This search looks for the share of Te replaced by Se giving RuTe2 (Pa-3) a formation energy of -0.354 eV/atom, with a tolerance of 0.007 eV/atom. Each run is a PBEsol calculation in the unnamed plane-wave code. Runs can only be done at 0, 37.5, 50, 75 and 100 %. Nothing in between is available.

Starting at 75 %, the result is -0.425 eV/atom. The value is below the target. With only one point the direction is unknown, so we try 100 %, which gives -0.490 eV/atom. The last two runs, joined by a straight line, point to roughly 48 %. Running at 50 %, the nearest available, gives -0.410 eV/atom. Drawing a straight line through the last two points puts the target near 15 %. We run the nearest available setting, 0 %, and get -0.357 eV/atom. This meets the target of -0.354 eV/atom to within the tolerance, and the search ends.

All runs so far, in the order they were made:

| share replaced (%) | formation energy (eV/atom) |
|---|---|
| 75 | -0.425 |
| 100 | -0.490 |
| 50 | -0.410 |
| 0 | -0.357 |